Adjusting biaxial strain in the (001) plane to set the volume per atom of KCr2FeO8 (C2/m)

This search determines the biaxial strain in the (001) plane that brings the volume per atom of KCr2FeO8 (C2/m) to 16.445 Å³, within 0.040 Å³. Calculations use SevenNet-l3i5 and are performed in SevenNet. Runs are available only at the following settings: -2, -1, 0, +1 and +2 %.

First run: setting -1 %, result 16.087 Å³. The current result is too low. It is known that stretching a crystal usually gives it more volume. Accordingly, 0 % is chosen next. Result: 16.270 Å³. A straight line through the last two runs reaches the target at about +1.0 %. The nearest available setting is +1 %, which gives 16.440 Å³. The result agrees with the target of 16.445 Å³ within the tolerance. The search is complete after three runs.